For 13 crystals of space group R-3m, a minimum direct gap of 2.60 eV is sought, within 0.10 eV. One candidate at a time is calculated, using LDA in Elk 10.4.9. Before these calculations, the structures had been relaxed with PBEsol.

The mean atomic mass is already known for each candidate. It is listed below.

| candidate | mean atomic mass (u) |
|---|---|
| Na2HCl | 21 |
| ScGaN2 | 36 |
| RbLaS2 | 72 |
| KScO2 | 29 |
| RbYS2 | 60 |
| LiSbS2 | 48 |
| RbScS2 | 49 |
| LaOF | 58 |
| YIn4N5 | 62 |
| Pb2SeS | 131 |
| NaInS2 | 50 |
| NaInSe2 | 74 |
| Mg2SeS | 40 |

It has been found for crystals of space group R-3m that, where the mean atomic mass is higher, the minimum direct gap is mostly smaller. This guides the search. For ScGaN2, taken first, a minimum direct gap of 2.79 eV is found. The result is too high. A higher mean atomic mass is therefore sought. Mg2SeS is chosen (40 u), and it gives 2.58 eV. The crystal sought has therefore been found.